## Selecting a crystal from crystals that contain titanium by its density of states near the Fermi level

The question in this part is which of 15 crystals that contain titanium has a density of states near the Fermi level of 0.51 states/eV per atom, within 0.02 states/eV per atom, where the density of states near the Fermi level is calculated for one candidate at a time with PBEsol in SIESTA 5.4.2.

The following table summarises the volume per atom of each candidate as known from earlier calculations.

| candidate | structure | volume per atom (Å³) |
|---|---|---|
| TiW6 | Fmmm | 15.79 |
| TiWC2 | R-3m | 10.07 |
| Ti2GaSi | P6_3/mmc | 16.81 |
| TiNbCN | R3m | 10.28 |
| ZrHf2TiN4 | P2/m | 11.10 |
| TiAlNi2 | Heusler | 12.44 |
| TiTaSi2 | P2_1/m | 14.77 |
| HfTiNb2Si4 | Pm | 15.43 |
| TiMoN2 | P-3m1 | 9.66 |
| ZrTi2WN4 | P-3m1 | 10.33 |
| ZrTiSi2Ge2 | F222 | 16.01 |
| TiNbSiGe | Pmmm | 15.55 |
| TiVGe2 | Pmmm | 14.89 |
| Ti3CN2 | I4/mmm | 9.56 |
| TiPdSi2 | Pmmm | 13.89 |

The choice of candidates was guided by earlier results for crystals that contain titanium, which show that those with a larger volume per atom mostly have a higher density of states near the Fermi level as well.

The first calculation was done for TiMoN2, and the result is 0.27 states/eV per atom. As this is too low, a crystal with a larger volume per atom was needed, so TiPdSi2 (volume per atom of 13.89 Å³) came next and gave 0.46 states/eV per atom. From a linear estimate based on the last two results, the target lies at a volume per atom of about 15.00 Å³. I therefore chose TiVGe2, the nearest remaining candidate with 14.89 Å³, which gives 0.72 states/eV per atom. A linear estimate from the last two results places the target near a volume per atom of 14.08 Å³. Among the candidates left, TiTaSi2 is closest at 14.77 Å³, and its result is 0.51 states/eV per atom. This is close enough to the target of 0.51 states/eV per atom, so this crystal is the one that was sought, found after four runs.